We search for the biaxial strain in its plane that brings the electron affinity of MnBi2Te4 (single layer) to 4.29 eV within 0.03 eV, using PBE in GPAW 26.7.0. The structures are relaxed with PBEsol first and then used as they are. The setup permits calculations at 0, +1.5, +3 and +6 % and at no other settings.

At 0 %, the first run yields 4.05 eV. The search opens at the extreme end of the range, and the result there is too low. That leaves settings on one side only. We run +1.5 % next and obtain 4.07 eV. We need to go further in the same direction and run +3 %, which returns 4.29 eV. This is close enough to 4.29 eV to meet the tolerance, so no further runs follow.